The question here is what thickness of a hydrogen-capped film with (111) faces brings the ionisation energy of Si (diamond) to 4.96 eV, within 0.01 eV. Runs with r2SCAN in VASP 6.6.1 are used to find it. The settings covered by the runs are 6.3, 9.4, 12.6 and 15.7 Å. No other settings can be checked with this data.

A first run is made at 6.3 Å. It gives 5.06 eV. The first run used a setting at one end of the available range, and its value came out too high. Only settings on one side of it remain, so the next run uses 12.6 Å. It gives 4.90 eV. One of the runs at 6.3 Å and 12.6 Å is above the target and the other below, so 9.4 Å is tried next. It gives 4.96 eV. That lies close enough to the target of 4.96 eV, so no further runs are needed.